## Setting the volume per atom of Al3SbAs2 (I-4m2) through the choice of strain along [001] under uniaxial stress

The task is to find the strain along [001] under uniaxial stress that puts the volume per atom of Al3SbAs2 (I-4m2) at 25.168 Å³, with a tolerance of 0.010 Å³. We calculate with AM05, using VASP 6.6.1. The available settings are -1.5, -0.75, 0, +0.75 and +1.5 %. There are no runs at any other setting.

We start at 0 %. That gives 25.040 Å³.

The value so far is too low. Since stretching a crystal usually gives it more volume, the next setting to try is +0.75 %, on the side that this points to. It gives 25.105 Å³.

A straight line through the last two runs reaches the target at about +1.48 %. The nearest available setting is +1.5 %, which gives 25.172 Å³.

That meets the target of 25.168 Å³ within the tolerance, which ends the search.